Biaxial strain in the (010) plane and the volume per atom of ZrTiSnPb3O9 (Cm)

We seek the biaxial strain in the (010) plane at which ZrTiSnPb3O9 (Cm) has a volume per atom of 13.315 Å³, within 0.020 Å³. The answer comes from PET-OMAD-S calculations in UPET. The available settings are -1.5, -1, -0.5 and 0 %. No others can be used.

A first run at 0 % gives 13.544 Å³. The value so far is too high. It is known that stretching a crystal usually gives it more volume. The next run therefore used -0.5 % and gave 13.455 Å³.

Drawing a straight line through the last two results gives about -1.29 %. The run at -1.5 %, the nearest setting, yields 13.282 Å³. The results at -1.5 % and -0.5 % lie on either side of the target. The next setting, -1 %, lies between them. It gives 13.368 Å³. The search ends without a match. The settings -1.5 % and -1 % are neighbours, and the target of 13.315 Å³ lies between their results. Neither result is within the tolerance. The closest is -1.5 %, with 13.282 Å³. A straight line between the two results reaches the target at about -1.31 %.